### Looking for the right ionisation energy among films with (100) faces

The task is to find, among 11 films with (100) faces, a crystal whose ionisation energy is 4.9 eV within 0.1 eV. We use HSE06@PBE in GPAW 26.7.0 and calculate one candidate after the other. For the geometry, we used structures that had already been relaxed with r2SCAN. From earlier calculations we already know the band gap of every candidate. Here they are:

| candidate | crystal structure | film | band gap (eV) |
|---|---|---|---|
| Pb7SeS6(100) | C2/m | 8.6 Å | 1.167 |
| AlGa2As3(100) | Imm2 | 4.0 Å | 2.453 |
| SiGe4(100) | C2/m | 11.5 Å, H-capped | 1.569 |
| Ga2Te5(100) | I4/m | 11.8 Å | 1.714 |
| Cd2SeS(100) | Pmn2_1 | 6.3 Å | 2.425 |
| RbAuI3(100) | C2/m | 5.9 Å | 1.371 |
| Zn2CdO3(100) | Cmc2_1 | 10.1 Å | 2.358 |
| Li2GeO3(100) | Cmc2_1 | 9.7 Å | 5.647 |
| LiC(100) | Immm | 5.4 Å | 4.554 |
| SiO2(100) | rutile | 12.6 Å | 6.740 |
| Pb4TeSeS2(100) | C2/m | 14.1 Å | 1.678 |

Earlier results tell us something useful here: among films with (100) faces, the ionisation energy is mostly higher when the band gap is larger. The choice of candidates follows this trend.

We start with Pb4TeSeS2(100). Its ionisation energy is 5.7 eV. Too high. Next is RbAuI3(100), whose band gap is smaller, at 1.371 eV. Its result is 5.6 eV. The result is above the target. We therefore pick a crystal with a smaller band gap, Pb7SeS6(100) (1.167 eV), and get 5.0 eV. That is close enough to the target of 4.9 eV, so the search ends with this crystal after three runs.